Goal: a density of 5.39 g/cm³, within 0.20 g/cm³. Candidates: 9 crystals that contain bismuth. Method: MACE-MPA-0 in MACE 0.3.16, one candidate per run.

The mean atomic mass is already known for each candidate. The table lists it.

```
candidate	mean atomic mass (u)
SrMgCuBi2 (P3m1)	118.7
Sr2ScBiO6 (R-3)	52.5
RuBiO3 (R3m)	71.6
AgAuBi2 (Immm)	180.7
CuBiO2 (P4mm)	76.1
In3BiO6 (R3)	64.9
Li2BiPO6 (R3)	35.0
Mg2Bi (antifluorite)	85.9
KZr2BiO6 (C2/m)	52.7
```

In crystals that contain bismuth, mean atomic mass and density mostly rise together: a higher mean atomic mass goes with a higher density. Earlier results show this, and we use it here.

The first candidate is In3BiO6. Its density comes out at 7.66 g/cm³.

Too high. We move to a lower mean atomic mass and pick Li2BiPO6, whose mean atomic mass is 35.0 u. This gives 5.39 g/cm³.

So this is the crystal we were looking for.